Finding the strain along [100] under uniaxial stress that gives SiGeSn2 (Pmm2) a target volume per atom

For SiGeSn2 (Pmm2), which strain along [100] under uniaxial stress brings the volume per atom to 28.572 Å³, within 0.020 Å³? Each trial is a PBE calculation in Quantum ESPRESSO 7.5. The available settings are -2.25, -1.5, -0.75 and 0 %. There are no runs at any other setting.

The first calculation, at 0 %, yields 28.898 Å³.
The value so far is too high. Since stretching a crystal usually gives it more volume, the next setting to try is −1.5 %, on the side that this points to. It gives 28.673 Å³.
On a straight line through the last two results, the target sits at about −2.17 %. At −2.25 %, the nearest setting, we get 28.576 Å³.
That is within the tolerance, so the search stops here.